# Among indium-doped crystals, a crystal with the right change in volume per atom

One of 13 indium-doped crystals is wanted with a change in volume per atom of 1.89 %, within 0.10 %. Candidates are calculated one at a time with MACE-MPA-0+D3(BJ), using MACE 0.3.16.

What earlier calculations tell us about the distance to the site's neighbours of the candidates is summarised in this table.

| candidate | crystal structure | defect | mean distance to neighbours (Å) |
|---|---|---|---|
| Si3N4 | I-43d | In-doped, cell of 28 atoms | 2.080 |
| BiSbTe2 | P3m1 | In-doped, cell of 36 atoms | 2.932 |
| ZnCdTe2 | P3m1 | In-doped, cell of 32 atoms | 2.814 |
| MgZnCl4 | C2/m | In-doped, +1.6% biaxial strain in the (100) plane, cell of 36 atoms | 2.565 |
| TiZnO3 | C2/m | In-doped, cell of 30 atoms | 2.175 |
| ScAl2Ga3N6 | P3m1 | In-doped, cell of 36 atoms | 2.136 |
| ZnCu2O4 | I4_1/amd | In-doped, cell of 28 atoms | 2.087 |
| HfTiPb2O6 | I4mm | In-doped, cell of 40 atoms | 2.657 |
| MgO | wurtzite | In-doped, cell of 36 atoms | 2.093 |
| Zn3CdS4 | P3m1 | In-doped, cell of 32 atoms | 2.463 |
| Zn4SeS3 | P-43m | In-doped, cell of 32 atoms | 2.509 |
| Mg2GeSnO6 | R3 | In-doped, cell of 40 atoms | 2.179 |
| HfSnSe4 | P-3m1 | In-doped, cell of 24 atoms | 2.761 |

For indium-doped crystals, previous calculations show that those with a larger distance to the site's neighbours usually have a smaller change in volume per atom, and the search makes use of this trend.

To start with, In-doped HfSnSe4 is calculated and gives −1.00 %.

The result falls short, which calls for a crystal with a smaller distance to the site's neighbours. The choice falls on In-doped TiZnO3, at 2.175 Å, and the calculation gives 1.93 %.

That is within the tolerance, so this crystal is the one the search was looking for, found after two runs.